At what strain along a shortest lattice vector under uniaxial stress does ScBiTe2Se (single layer) have an electron affinity of 4.749 eV, within 0.005 eV? This is determined by calculation, using r2SCAN in VASP 6.6.1. The crystal structures were relaxed beforehand with PBEsol. Only the settings 0, +1.2, +2.4 and +4.8 % are available for calculation.

Starting at 0 %, the value obtained is 4.644 eV. The first result, taken at the end of the range, falls short of the target. That leaves settings on one side only, and +2.4 % is tried next, giving 4.689 eV. On a linear estimate the target lies at roughly +5.6 %, so the next run was at +4.8 %. It gives 4.751 eV. The value falls within tolerance, which concludes the search after three runs.

For reference, all runs are tabulated below in chronological order.

```
strain (%)	electron affinity (eV)
0	4.644
2.4	4.689
4.8	4.751
```